This memo tracks a search over 11 crystals that contain lead. Target maximum zone-centre phonon frequency without LO shift: 143.25 cm⁻¹, within 20.00 cm⁻¹. Runs use MACE-MPA-0+D3(BJ) in MACE, one crystal at a time.

Earlier calculations give the mean nearest-neighbour distance of each candidate:

| candidate | structure | mean nearest-neighbour distance (Å) |
|---|---|---|
| Pb4BiSb3O14 | R-3m | 2.219 |
| HfTiPb2O6 | Amm2 | 2.056 |
| Sr2PbO4 | I4/mmm | 2.194 |
| YGaPbO4 | I4mm | 2.082 |
| Sr2SnPbO6 | Fm-3m | 2.233 |
| KYPb2O6 | I-42m | 2.258 |
| SrSn2PbO6 | Pmm2 | 2.161 |
| Mg2Pb3SeS4 | R3m | 2.789 |
| Nb2PbSb2O9 | I4/mmm | 2.103 |
| CsPbBr2Cl | P4/mmm | 3.142 |
| MgHfTiPbO6 | F-43m | 2.129 |

The choice follows a trend seen in earlier results. For crystals that contain lead, those with a larger mean nearest-neighbour distance mostly have a lower maximum zone-centre phonon frequency without LO shift. First candidate: Pb4BiSb3O14. Its maximum zone-centre phonon frequency without LO shift is 606.01 cm⁻¹. The result is above target. We move to a larger mean nearest-neighbour distance and pick Mg2Pb3SeS4 (2.789 Å). Result: 316.68 cm⁻¹. A linear estimate puts the target at about 3.131 Å in mean nearest-neighbour distance. The nearest candidate left is CsPbBr2Cl, with 3.142 Å. Result: 129.60 cm⁻¹. The target was 143.25 cm⁻¹. This crystal meets it, so the search stops.